The question here is which of 11 films that contain cobalt has a net spin moment per atom of 0.6 μB, within 0.1 μB. The net spin moment per atom is calculated with LDA in GPAW, for one candidate at a time. It should be said that the structures were not relaxed in these calculations but had been relaxed beforehand with PBEsol. For each of the candidates, the density of states near the Fermi level has been determined in previous calculations. The values are as follows.

```
candidate       crystal structure                     film  DOS within 0.2 eV of the Fermi level (states/eV per atom)
CoCu5Pt(010)                   Cm                    6.5 Å                                                       0.75
CoNi2(0001)                     –  12 Å, Ni at the surface                                                       1.32
FeCo2NiB4(010)                  –   8 Å, Ni at the surface                                                       0.69
AlCo2Pt(110)                    –   8 Å, Pt at the surface                                                       1.27
CoRu(001)                       –   8 Å, Ru at the surface                                                       1.76
AlCoCuW(110)                 P4mm                    7.9 Å                                                       0.86
Co2PBr(11-20)               P-6m2                    4.8 Å                                                       0.80
Co2PdPt(001)                    –   9 Å, Pt at the surface                                                       1.29
Co4SiGe(010)               P2_1/m                    5.6 Å                                                       1.32
SrCo2As2(101)              I4/mmm                    7.4 Å                                                       0.57
Fe2CoPd(110)               P4/mmm                    5.7 Å                                                       0.76
```

Among films that contain cobalt, a higher density of states near the Fermi level has mostly gone together with a larger net spin moment per atom in earlier results. The search makes use of this tendency. We begin with FeCo2NiB4(010), for which the calculation gives 0.1 μB. This is too low, so a crystal with a higher density of states near the Fermi level comes next: AlCoCuW(110), whose density of states near the Fermi level is 0.86 states/eV per atom. It gives 0.1 μB. Since the result falls short of the target, we turn to a higher density of states near the Fermi level and take AlCo2Pt(110), with 1.27 states/eV per atom, which gives 0.6 μB. The value lies within the tolerance, so this is the crystal the search was meant to find.